**Adjusting share of As replaced by P to bring ScAs (rock salt) to a target maximum zone-centre vibration frequency**

I search for the share of As replaced by P that gives ScAs (rock salt) a maximum zone-centre vibration frequency of 272 cm⁻¹ (tolerance 4 cm⁻¹), calculating with PET-OMat-S in UPET. I can only run the calculations at 0, 25, 50, 75 and 100 %.

At 75 % the first run gives 290 cm⁻¹. Too high, and the direction is unknown after one run. Second run at 25 %: 251 cm⁻¹.

A straight line through the last two runs reaches the target at about 52 %. The nearest available setting is 50 %, which gives 271 cm⁻¹. The result matches the target of 272 cm⁻¹ closely enough, so I end the search.